**The biaxial strain in the (0001) plane at which Hf3NbN4 (R-3m) reaches a given mean nearest-neighbour distance**

At which biaxial strain in the (0001) plane does the mean nearest-neighbour distance of Hf3NbN4 (R-3m) reach 2.2114 Å, within 0.0009 Å? Calculations with PET-OMAD-S in UPET answer this. Runs are possible only at -3, -2, -1 and 0 %.

The calculation at -3 % comes first. It gives 2.2076 Å.

At this point the value is too low. The next setting follows from a known fact: stretching a crystal usually moves its atoms apart. So we take -1 %. This gives 2.2179 Å.

A linear estimate from the last two runs gives about -2.3 %. The closest setting we can use is -2 %. The result is 2.2116 Å.

This is within the tolerance. The search ends.